Which of 13 crystals that contain indium has a formation energy of -0.554 eV/atom, within 0.070 eV/atom? We calculate the formation energy one candidate at a time with r2SCAN in VASP. The table below gives the mean nearest-neighbour distance of each candidate, taken from earlier calculations.

\begin{tabular}{lrr}
\hline
candidate & structure & mean nearest-neighbour distance (Å) \\
\hline
Al2GaInS6 & P-6m2 & 2.4428 \\
InHO2 & Pmn2\_1 & 1.4323 \\
InH3NF3 & Aem2 & 1.5287 \\
In2SeS & Pmn2\_1 & 2.5685 \\
In2SbAs & P-4m2 & 2.7145 \\
InRu2Pb3 & Fmmm & 2.8306 \\
AlGa2InPN3 & Cm & 2.0207 \\
Al3In5Sb5P3 & Pm & 2.5758 \\
InCuO & P4\_322 & 1.9987 \\
GaIn5As3P3 & P3m1 & 2.5487 \\
AlIn2Sb2N & I-4m2 & 2.4678 \\
InAg & Fd-3m & 3.0126 \\
Al8In2Sb2As3P5 & Cm & 2.4360 \\
\hline
\end{tabular}

Earlier results for crystals that contain indium show that those with a larger mean nearest-neighbour distance mostly have a higher formation energy, and this guided the choice of candidates.

We begin with InAg, which gives 0.096 eV/atom. The value exceeds the target, so the next candidate has a smaller mean nearest-neighbour distance. This is AlIn2Sb2N, with 2.4678 Å, and it gives 0.051 eV/atom. The result is above the target, so InCuO, with a smaller mean nearest-neighbour distance of 1.9987 Å, is calculated next and gives -0.530 eV/atom. The search thus ends with this crystal as the one that was sought.